**The mean nearest-neighbour distance of MnFeCoSn (F-43m) as a function of strain along [110] under uniaxial stress**

For MnFeCoSn (F-43m), we seek the strain along [110] under uniaxial stress at which the mean nearest-neighbour distance comes to 2.5379 Å within 0.0010 Å, using PBEsol calculations in VASP 6.6.1. Calculations are available only at -2.25, -1.5, -0.75 and 0 %, so the answer must be chosen from these settings.

Starting at 0 % gives 2.5465 Å. The value so far is too high. Since stretching a crystal usually moves its atoms apart, the next run uses −0.75 %, which gives 2.5373 Å. The result is within the tolerance, which ends the search after two runs.